Finding the pressure that gives SnPbTeS (R3m) a chosen density

We want to find the pressure at which SnPbTeS (R3m) has a density of 7.154 g/cm³, give or take 0.040 g/cm³. To find it, we run rev-vdW-DF2 calculations in Quantum ESPRESSO. The available settings are limited to 0, 1.5, 3, 4.5 and 6 GPa.

The first run, at 0 GPa, gives 6.930 g/cm³.

Our current value is too low, and pressure raises the density. The search therefore moves to 3 GPa, which gives 7.329 g/cm³.

A straight line through the last two runs reaches the target at about 1.7 GPa. The nearest setting available is 1.5 GPa, which gives 7.140 g/cm³.

The result is close enough to the target, so we are done after three runs.